Tuning the mean nearest-neighbour distance of TaNbRu2 (P4mm) by adjusting the biaxial strain in the (110) plane

The target is a mean nearest-neighbour distance of 2.6565 Å for TaNbRu2 (P4mm), to within 0.0020 Å. Runs with PBEsol in the unnamed plane-wave code at different values of the biaxial strain in the (110) plane are used to locate it. Only the settings 0, +1.5, +3 and +4.5 % were available for the runs.

The initial setting is 0 %, and it gives 2.6869 Å. Since the value from the first run is too high and that run already used the end of the range, every remaining candidate lies on one side. The next candidate, +1.5 %, gives 2.6724 Å. From a straight line through the latest two values, the target falls at roughly +3.1 %. Running the nearest setting, +3 %, gives 2.6572 Å. This is within the tolerance of the target, so the search ends here.